Search for a target volume per atom in a set of crystals of space group Cm

Among 9 crystals of space group Cm, a crystal with a volume per atom of 35.28 Å³, within 0.60 Å³, is sought. The candidates are calculated individually with PBE in VASP 6.6.1.

The mean atomic mass of each candidate is already known and is listed below.

```
candidate,mean atomic mass (u)
Al12SbAs2P9,36.42
Mn2Al10Ga2Tc,41.08
Zn6TeS5,56.68
Ti2Ta4WC7,77.68
InBSbN,65.35
Ba2SrTi3O9,43.32
Tl6SbAsO6,108.50
GaIn3Sb4,112.65
Si2Ge3Sn5,86.76
```

Among crystals of space group Cm, a higher mean atomic mass has in earlier results mostly gone together with a larger volume per atom. The search makes use of this tendency.

The first candidate is Al12SbAs2P9, with a volume per atom of 21.97 Å³. The value lies below the target. Moving to a higher mean atomic mass, the next choice is Si2Ge3Sn5 (mean atomic mass: 86.76 u), with the result 29.07 Å³. Being too low, the last result points to a higher mean atomic mass. Tl6SbAsO6, with 108.50 u, is calculated next and gives 23.25 Å³. Tl6SbAsO6 does not follow the expected trend: its result lies further from the target. This shows that mean atomic mass is not all that counts. The search continues. Since the value falls short of the target, the next candidate has a higher mean atomic mass. This is GaIn3Sb4 (112.65 u), which yields 34.86 Å³. This crystal therefore meets the requirement, and the search concludes after four runs.